Search for a target net spin moment per atom among crystals of space group R3m that contain sulfur

This section searches 8 crystals of space group R3m that contain sulfur for a net spin moment per atom of 0.71 μB, with a tolerance of 0.01 μB. The net spin moment per atom of each candidate is computed in turn with VASP at the rev-vdW-DF2 level. The following table gives the volume per atom of every candidate. These values come from earlier calculations.

```
candidate   volume per atom (Å³)
MnNiS2                     16.89
MnBi2Te2S2                 27.10
CrPtTeS                    22.02
MnGa2S4                    20.26
FeAuSO                     14.74
MnSnS3                     20.07
FeSnS3                     18.70
MnPtTeS                    21.53
```

Among crystals of space group R3m that contain sulfur, a larger volume per atom has mostly gone together with a larger net spin moment per atom in earlier results, and the choice was made accordingly. For the first candidate, CrPtTeS, the result is 0.59 μB. The value is below the target, and MnBi2Te2S2, with a larger volume per atom of 27.10 Å³, is tried next. It gives 0.71 μB. With this result the search is complete: this crystal is the one required.